The aim is to find the strain along [001] under uniaxial stress at which LaGaO3 (Imma) has a mean nearest-neighbour distance of 2.0774 Å, to within 0.0009 Å. I use PBE in VASP. I can run calculations only at the following settings: -1.5, -0.75, 0, +0.75 and +1.5 %.

At +0.75 %, the result is 2.0871 Å. So far the result is too high. Because stretching a crystal usually moves its atoms apart, the next run used −0.75 %. It gives 2.0777 Å. This meets the target within the tolerance, which ends the search after two runs.